The question is which of 12 crystals that contain scandium has a formation energy equal to -1.2888 eV/atom to within 0.0800 eV/atom. Candidates are calculated one after another with revPBE, using GPAW 26.7.0. Values of mean nearest-neighbour distance for all candidates are available from earlier calculations and are given in the table.

```
candidate  structure  mean nearest-neighbour distance (Å)
ScAuGe        P6_3mc                               2.7149
ScAuF4          R-3m                               2.2041
Sc2PBr3       P4/mmm                               2.6935
ScCuF4          R-3m                               2.1660
ScAlGaN3        Imm2                               2.1025
Sc2PI3        P4/mmm                               2.8606
ScInO3           R3c                               2.1037
ScAlN2          R-3m                               2.1388
ScSb       rock salt                               2.9610
ScAlO3           R3c                               1.9424
Sc2PCl3       P4/mmm                               2.5634
ScGaAu        P6_3mc                               2.7268
```

Among crystals that contain scandium, a larger mean nearest-neighbour distance has mostly gone with a higher formation energy in earlier results. The next candidate is chosen on this basis.

Candidate 1: ScGaAu. Calculated formation energy: -0.7255 eV/atom. To lower the result, Sc2PCl3 is chosen, whose mean nearest-neighbour distance is smaller (2.5634 Å). Its value is -1.5385 eV/atom. Joining the last two results by a straight line gives a mean nearest-neighbour distance of about 2.6136 Å for the target. The closest candidate left is Sc2PBr3, at 2.6935 Å, which yields -1.2446 eV/atom. This crystal meets the criterion, which concludes the search.